Using PET-OMat-S in UPET, we search for the pressure that gives Ta3Nb2Ru3 (R-3m) a mean nearest-neighbour distance of 2.759 Å, within 0.002 Å. At settings other than 0, 3, 6 and 12 GPa, no runs could be done.

The search begins at 6 GPa, and the result there is 2.738 Å.

Up to this point the value was too low. It is known that pressure usually brings the atoms closer together, so the search moved to 3 GPa and obtained 2.748 Å.

A linear estimate based on the last two runs points to about -0.3 GPa. We therefore run at 0 GPa, the closest available setting, and obtain 2.759 Å.

This is within the tolerance, so the search ended after three runs.

All of these runs are collected in the following table in the order they were carried out.

| pressure (GPa) | mean nearest-neighbour distance (Å) |
|---|---|
| 6 | 2.738 |
| 3 | 2.748 |
| 0 | 2.759 |